For ZnAg2SiSe4 (I-4), I searched for the thickness of a film with (100) faces that sets its electron affinity to 4.32 eV, within 0.03 eV, using PBE in VASP 6.6.1. I could only run the calculations at 6, 9, 12 and 15 Å, so the answer has to come from those settings.

The first calculation, at 6 Å, comes out at 4.03 eV. Because I had started at an extreme setting and fallen short, there was only one direction left to go. I moved to 12 Å and obtained 4.54 eV.

The target falls somewhere between 6 Å and 12 Å. At 9 Å, between the two, I get 4.32 eV. Since this is within the tolerance, there was no need for another run.